Which of these 8 crystals that contain sulfur reaches an effective electron mass of 0.230 mₑ (within 0.010 mₑ)? We check one candidate after another with r2SCAN+rVV10 calculations in VASP. Before these calculations, all structures were relaxed with rVV10. Earlier calculations give the minimum direct gap for each candidate:

| candidate | structure | minimum direct gap (eV) |
|---|---|---|
| InGeSb3S7 | P3m1 | 0.7 |
| WS2 | P6_3/mmc | 1.8 |
| ZrSn3S8 | P-3m1 | 1.8 |
| Ge4TeSe2S | Pm | 0.9 |
| GeBiSb3S7 | P3m1 | 0.6 |
| GeBi2Te2S2 | R3m | 1.1 |
| In2SiS3 | P-1 | 2.0 |
| WMo3S12 | Pm | 1.1 |

Earlier results for crystals that contain sulfur show that those with a larger minimum direct gap mostly have a larger effective electron mass. We use that to pick the next candidate.

Starting with WS2, we get 0.568 mₑ.

To bring the value down, we choose a crystal with a smaller minimum direct gap, namely GeBi2Te2S2 (1.1 eV). The result is 0.224 mₑ.

The result falls inside the tolerance, so this crystal is the one we were after.